**Crystals of space group Pmmm: screening for a target lattice parameter a**

Which of 13 crystals of space group Pmmm has a lattice parameter a of 2.963 Å, within 0.030 Å? We calculate the lattice parameter a one candidate at a time with LAK in VASP 6.6.1. The following table gives the known mean atomic mass for each candidate.

```
candidate  mean atomic mass (u)
Ti2SiGe                    49.1
Zr2SiGe                    70.8
VAlB4                      20.2
HfTiO4                     48.4
Zr3GeO8                    39.5
HfTaSi2                   103.9
TaNbSi2                    82.5
Hf2SiGe                   114.4
NbCoIrRu                  111.3
Mg3ZnO4                    25.3
Ta2Co3Ru3                 105.2
Pb2SeS                    131.4
Ta2Ni3Ru3                 105.1
```

Earlier results for crystals of space group Pmmm show that those with a higher mean atomic mass mostly have a larger lattice parameter a, and this guides the choice. For Hf2SiGe, the first candidate, we get 3.782 Å. The result is too high, so we move to a crystal with a lower mean atomic mass: Zr3GeO8, with 39.5 u. It gives 3.198 Å. To bring the value down, we take VAlB4, a crystal with a lower mean atomic mass of 20.2 u. The result is 2.974 Å. This is the crystal in question, and the search ends after three runs.